In this example we want to find the pressure at which the change in volume per atom of TiSi2GeO8 (P3m1) comes to -3.31 %, within 0.40 %. We answer this with calculations using rSCAN in VASP 6.6.1. Only 5, 10, 15 and 20 GPa are available as settings for the runs, and any answer must be chosen from among them.

To get started, we calculate at 15 GPa and obtain -9.36 %. The value falls short of the target, but we need a second point to see the trend. At 5 GPa we obtain -3.59 %. That result is close enough to the target, -3.31 %, and the search ends after two runs.